The search covers 12 crystals of space group Cmc2_1 for a density of 4.443 g/cm³ ± 0.200 g/cm³. Each candidate is calculated separately with SevenNet-0 in SevenNet. Mean atomic mass is already known for each candidate:

| candidate | mean atomic mass (u) |
|---|---|
| BaZnF4 | 46.5 |
| K2PbO3 | 55.6 |
| Co3Rh | 69.9 |
| MgZn2O3 | 33.8 |
| TaAlO4 | 45.3 |
| La3AlO6 | 54.0 |
| Ga2InN3 | 49.4 |
| Ag2CS3 | 54.0 |
| Li2PNO2 | 15.1 |
| BaCaSnO4 | 51.4 |
| Si2P2O | 26.8 |
| Rb2PbO3 | 71.0 |

Earlier results for crystals of space group Cmc2_1 show that those with a higher mean atomic mass mostly have a higher density. This guides the choice of the next candidate.

The first candidate is Rb2PbO3, with a density of 5.509 g/cm³. To bring the value down, K2PbO3 (mean atomic mass 55.6 u, so lower) is tried: 4.729 g/cm³. The last two results, joined by a straight line, point to a mean atomic mass of about 50.0 u. Next is Ga2InN3 (49.4 u): 6.309 g/cm³. The result for Ga2InN3 moved away from the target, against the rule of thumb. Mean atomic mass is not the only factor. To bring the value down, Si2P2O (mean atomic mass 26.8 u, so lower) is tried: 2.332 g/cm³. Linear estimate: mean atomic mass near 38.8 u. The nearest remaining candidate, MgZn2O3 at 33.8 u, gives 4.549 g/cm³. With this result inside the tolerance, this crystal is the answer. The search ends.